### Nb (bcc): which share of Nb replaced by Ta gave the mean nearest-neighbour distance we were after

We wanted to find the share of Nb replaced by Ta at which Nb (bcc) had a mean nearest-neighbour distance of 2.862 Å, give or take 0.001 Å. For that we ran PBE in GPAW 26.7.0. Only the settings 0, 25, 50, 75 and 100 % are admissible for the calculations.

At 25 %, the starting point, the calculation gave 2.866 Å. Since the result was too high and one run said nothing about the direction, the next run went at 50 %. It came out at 2.869 Å.

That was the wrong way. The next run was at 0 %, on the opposite side, and came out at 2.862 Å. This was close enough to 2.862 Å, so no further runs were needed.